Search among crystals of four elements for a given band gap

Sought: which of 10 crystals of four elements has a band gap of 3.625 eV, within 0.070 eV. The band gap is calculated with PBE in SIESTA, one candidate at a time. Structures were relaxed beforehand with r2SCAN, not with the method used here.

For guidance, the already known mean atomic mass of every candidate is tabulated below.

| candidate | structure | mean atomic mass (u) |
|---|---|---|
| HfGeSO2 | P4/mmm | 63.04 |
| TaNbWC3 | P3m1 | 82.29 |
| Cd2Sn2AsP3 | Fmm2 | 78.76 |
| Zr2HfNb2N5 | R3m | 61.68 |
| NaSn2BiO6 | P4mm | 56.54 |
| La2Ag2Si3O10 | I4/mmm | 43.40 |
| HfTi3Si2Ge2 | Pm | 65.44 |
| KScHf2O6 | P4/mmm | 53.70 |
| ScInSi2O7 | C2 | 29.81 |
| Hf2Ti2VN5 | C2/m | 57.37 |

Earlier results for crystals of four elements show that those with a higher mean atomic mass mostly have a smaller band gap. This was used to guide the choice.

1. For NaSn2BiO6, taken first, the band gap is 1.012 eV.
2. The result is too low, so a crystal with a lower mean atomic mass is taken next: ScInSi2O7, with 29.81 u. It gives 3.621 eV.

This crystal matches the target, so the search is stopped. Total: two runs.